## Finding the biaxial strain in the (0001) plane that gives TaSnSe4 (P-3m1) a chosen strain normal to the plane

The strain normal to the plane of TaSnSe4 (P-3m1) is to be brought to -1.4 %, within 0.2 %, by choosing the biaxial strain in the (0001) plane. PBE+D3(BJ) calculations in VASP 6.6.1 are used. Calculations are available only at -3, -1.5, +1.5 and +3 %.

The first run is made at -3 %. The result is 1.7 %. The result so far was too high. Since a crystal that is stretched in a plane usually gets thinner across it, the next run used +1.5 %. It gave -1.0 %. The last run came closer without reaching the target. The search continues to +3 %. This yields -2.0 %. The search ended without a suitable setting. The settings +1.5 % and +3 % are neighbours, and the target lies between their results. Neither result is within the tolerance. The closest is +1.5 %, with -1.0 %. Linear interpolation places the target of -1.4 % at about +2.1 %.